Among 8 crystals of space group P4/nmm that contain chlorine, we seek a band gap of 1.015 eV, allowing a deviation of 0.100 eV. Calculations with LDA in GPAW proceed one candidate at a time. Before these calculations, we relax the crystal structures with PBEsol. For every candidate the mean atomic mass is already known. The table gives it.

```
candidate	mean atomic mass (u)
CsKAgSbCl6	61.43
BaMgBiCl	101.52
BaMgPCl	57.01
CsRbSCl6	51.46
CsKTlAgCl6	69.70
BaMgAsCl	68.00
SrClF	47.36
CsKScAgCl6	53.75
```

The choice of the next candidate follows a trend seen in earlier results for crystals of space group P4/nmm that contain chlorine: a higher mean atomic mass mostly comes with a smaller band gap.

We begin with BaMgBiCl, which gives 0.000 eV. This result is too low, so we turn to a crystal with a lower mean atomic mass: CsKTlAgCl6, whose mean atomic mass is 69.70 u. It gives 0.000 eV. The value lies below the target. We therefore choose CsKAgSbCl6, with a lower mean atomic mass of 61.43 u, and obtain 1.067 eV. The result meets the target of 1.015 eV, so this crystal is the one sought.